## Reaching a set mean nearest-neighbour distance in ReWO6 (P4/mmm) by changing the pressure

The question is at which pressure the mean nearest-neighbour distance of ReWO6 (P4/mmm) reaches 1.8677 Å, within 0.0010 Å. We answer it with PET-MAD-S 1.6 calculations in UPET. Only 0, 2.5, 5, 7.5 and 10 GPa are possible settings for a run here.

We start at 0 GPa and get 1.8743 Å. The current value is too high, and pressure usually brings the atoms closer together. So the next run uses 2.5 GPa. The result is 1.8683 Å. That lands within the tolerance around the target 1.8677 Å, and we stop.